At which biaxial strain in the (100) plane does the volume per atom of AlGaInP3 (Cm) equal 21.751 Å³, within 0.050 Å³? The question is answered by r2SCAN calculations in VASP 6.6.1. Results may be obtained at -1.6, -0.8, 0, +0.8 and +1.6 %, but not at intermediate or other settings.

The search begins at +0.8 %, where the result is 22.239 Å³. At this stage the result was too high. It is known that stretching a crystal usually gives it more volume. Accordingly, the search moved to 0 %, where the calculated value was 21.988 Å³. The straight line through the two most recent points crosses the target at about -0.76 %. A run at -0.8 %, the nearest available setting, gives 21.744 Å³. As this is within the tolerance of the target value, no further runs were made. The search required three runs.

The runs described above are listed in the following table in the order in which they were carried out.

<table>
<tr><th>strain (%)</th><th>volume per atom (Å³)</th></tr>
<tr><td>0.8</td><td>22.239</td></tr>
<tr><td>0</td><td>21.988</td></tr>
<tr><td>-0.8</td><td>21.744</td></tr>
</table>